For GaAlAs2 (Cm), the share of As replaced by P is sought that gives a formation energy of -0.425 eV/atom, with a tolerance of 0.005 eV/atom. All runs use SevenNet-l3i5 in SevenNet 0.13.0. The available settings are limited to 0, 16.7, 66.7, 83.3 and 100 %, and each run uses one of these.

An initial run at 16.7 % returns -0.442 eV/atom. The value falls short of the target, and one run does not show which way to go, so 0 % is tried next. It gives -0.427 eV/atom. That lies within the tolerance, and no further runs are needed.